At what biaxial strain in the (11-20) plane does BaO (NiAs type) have a density of 6.15 g/cm³, within 0.01 g/cm³? This is determined by calculation, using rigid-ion Morse in LAMMPS. Calculations can only be run at the following settings: -2.4, -1.6, -0.8 and 0 %.

We began at -1.6 %, which gives 6.19 g/cm³. Because stretching a crystal usually lowers its density, a value that is too high points towards -0.8 %. That setting is run next and yields 6.14 g/cm³. That is close enough to the target, and the search stops at this point. For exactly 6.15 g/cm³, interpolation between the runs gives a setting of about -0.960 %.